At which biaxial strain in the (001) plane does the density of ZrTi2VC4 (Pmmm) come to 5.987 g/cm³, within 0.020 g/cm³? This is determined from vdW-DF-cx calculations carried out in SIESTA. Only the settings -3.6, -2.4, -1.2 and 0 % are accessible to the calculations.

The initial run is made at 0 % and yields 5.682 g/cm³. The current value is too low. It is known that stretching a crystal usually lowers its density. The search therefore moves to −2.4 %, which yields 5.883 g/cm³. Linear estimation from the last two results places the target near −3.6 %. The closest setting available is −3.6 %, where the value is 5.987 g/cm³. Since this is within the tolerance, the search terminates here, having required three runs.